**Exercise: choosing among crystals with the wurtzite structure by maximum zone-centre phonon frequency without LO shift**

Problem: 10 crystals with the wurtzite structure are candidates for a maximum zone-centre phonon frequency without LO shift of 161.0 cm⁻¹, within 10.0 cm⁻¹. We calculate them one by one with PBE in VASP.

From earlier calculations, the candidates have the following values of volume per atom.

```
candidate  volume per atom (Å³)
CdTe                      36.28
ZnSe                      23.62
CuO                       11.61
MgTe                      34.46
MgS                       23.04
GeSn                      29.95
TaN                       13.15
InSb                      36.51
HgSe                      30.87
CdSe                      29.84
```

Use the trend found earlier for crystals with the wurtzite structure: a larger volume per atom mostly means a lower maximum zone-centre phonon frequency without LO shift. Candidate 1 is CuO, which gives 479.4 cm⁻¹. The result is above the target, so we move to a larger volume per atom and take GeSn, at 29.95 Å³. Result: 222.9 cm⁻¹. By a straight line through the last two points, the target needs a volume per atom near 34.38 Å³. MgTe, with 34.46 Å³, is closest among the rest and yields 254.8 cm⁻¹. Against the rule of thumb, MgTe lands further from the target. Clearly volume per atom alone does not decide, and we continue. Since the value is too high, InSb follows, its volume per atom being larger at 36.51 Å³. It yields 166.1 cm⁻¹. This is the crystal sought, found after four runs.